Calculations with PBEsol in VASP 6.6.1 are used to find the biaxial strain in the (001) plane at which the density of ZrHfNb2N4 (P2/m) equals 9.802 g/cm³ to within 0.020 g/cm³. Only the settings -1.6, -0.8, 0, +0.8 and +1.6 % were available for the runs.

With 0 % as the first setting, the result is 9.646 g/cm³. It is known that stretching a crystal usually lowers its density. With the present value too low, the next run therefore uses -1.6 %, which yields 9.805 g/cm³. Here the tolerance is met, and the search stops after two runs in total.